**Finding a crystal with a chosen electron affinity among films that contain oxygen**

The question is which of 14 films that contain oxygen has an electron affinity of 2.399 eV, within 0.200 eV. The electron affinity is calculated with HISS in the unnamed plane-wave code, one candidate at a time. The crystal structures were relaxed beforehand with PBEsol, not with the method used for these values.

For each candidate, the band gap is known from earlier work. The table lists them.

```
candidate          crystal structure                     film  band gap (eV)
SrO2(100)                          –   10 Å, O at the surface          4.806
TeO2(101)                   P4_12_12                    8.1 Å          3.994
La5Bi5Se2O18(001)                  –  10 Å, Se at the surface          1.328
La5Bi5S2O18(001)                   –   10 Å, S at the surface          1.710
LaGdO3(11-20)                      –   7 Å, La at the surface          4.153
GdScO3(11-20)                      –   7 Å, Sc at the surface          4.815
Ba2CuP2O8(001)                     –   13 Å, O at the surface          4.746
Ba2CuP2S2O6(001)                   –   13 Å, S at the surface          2.046
Sr2SeO3(100)                       –  10 Å, Se at the surface          3.230
BaSrCu2O3(100)                     –  13 Å, Sr at the surface          3.721
BaCaCu2O3(100)                     –  13 Å, Ca at the surface          3.580
LaBiO4(001)                        –   10 Å, O at the surface          2.493
Gd2O3(11-20)                       –   7 Å, Gd at the surface          4.288
Ag6TeO6(10-11)                   R-3                   10.0 Å          1.779
```

Looking at earlier results for films that contain oxygen, the ones with a larger band gap mostly show a smaller electron affinity, so the band gap serves as a guide in the choice. First up is La5Bi5Se2O18(001), with an electron affinity of 5.324 eV. The result is above the target, so I moved to a crystal with a larger band gap, namely BaCaCu2O3(100) (3.580 eV). That gives 1.953 eV. Fitting a straight line to the last two results gives a band gap of about 3.282 eV. The remaining candidate closest to that is Sr2SeO3(100) (3.230 eV), and it comes out at 2.868 eV. Here is where things stand after three runs: no match. The rule we searched by, together with what the runs gave, puts the band gap of the wanted crystal somewhere from 3.230 eV to 3.580 eV. None of the remaining untried candidates sits in that range. Of everything computed, BaCaCu2O3(100) came nearest, with 1.953 eV.